## The strain along [001] under uniaxial stress at which TiAlIrRu (P4mm) has the wanted mean nearest-neighbour distance

Goal: find the strain along [001] under uniaxial stress at which TiAlIrRu (P4mm) has a mean nearest-neighbour distance of 2.622 Å (±0.001 Å). All runs used PET-MAD-S 1.6 in UPET 0.3.1. Runs are only available at -1.5, 0, +1.5 and +3 %.

A first run at 0 % gives 2.610 Å. So far the result is too low. Because stretching a crystal usually moves its atoms apart, the setting moves to +1.5 %, which gives 2.616 Å. A linear estimate from the last two runs points to about +3.0 %, so I ran the nearest setting, +3 %: 2.622 Å. That is within the tolerance, so the search stops here.